Take 15 crystals that contain scandium. We're looking for a Young's modulus of 74.2 GPa, to within 10.0 GPa. We compute one candidate at a time, with PET-OMAD-S in UPET 0.3.1. Earlier calculations gave the formation energy for every candidate. The table lists them.

| candidate | formation energy (eV/atom) |
|---|---|
| Sc4Al2GaInN8 (P2/m) | -1.27 |
| ScNbCS (R3m) | -1.17 |
| ScGaInN3 (P3m1) | -0.66 |
| YSc2InN4 (Cmme) | -1.42 |
| Sc2GeTe4 (Cmme) | -0.81 |
| YSc2N3 (P-3m1) | -1.98 |
| Sc7Ti (P-6m2) | 0.04 |
| Sc4InB2N7 (Cm) | -1.10 |
| Sc4Se3N (Pm-3m) | -1.47 |
| ScBiS2 (C2/c) | -1.29 |
| ScNbSi2 (Pmc2_1) | -0.81 |
| Y2Sc2GaN5 (I4/mmm) | -1.54 |
| YSc2Ga2N5 (R3m) | -1.22 |
| Y2Sc3N5 (C2/m) | -1.96 |
| ScBi (rock salt) | -0.74 |

Here is a useful trend. Among crystals that contain scandium, when the formation energy is higher, the Young's modulus is mostly lower. Earlier results show this. We follow it. The first run is YSc2N3, and it gives 348.1 GPa. Above target. Next is ScGaInN3, whose formation energy is higher, at -0.66 eV/atom. We get 241.7 GPa. The value is too high, so we move to a higher formation energy. We take Sc7Ti (0.04 eV/atom) and get 77.6 GPa. That is within the tolerance of the target. So we have found it, after three runs.